**Search over share of Au replaced by Ag for a chosen longitudinal speed of sound of CsAuO (I4/mmm)**

Calculations with r2SCAN+rVV10 in the unnamed code were used to find at which share of Au replaced by Ag the longitudinal speed of sound of CsAuO (I4/mmm) came to 2.459 km/s, within 0.010 km/s. The available settings were limited to 0, 25, 50, 75 and 100 %, and no runs were made at other values.

A first calculation at 50 % yielded 2.567 km/s. The value lay above the target. Since a single run gave no direction, a second was made at 75 %, giving 2.630 km/s.

From the last two runs, a linear estimate placed the target at roughly 7 %. The nearest setting available was 0 %, which gave 2.461 km/s. This lay within the tolerance, and no further settings were tried.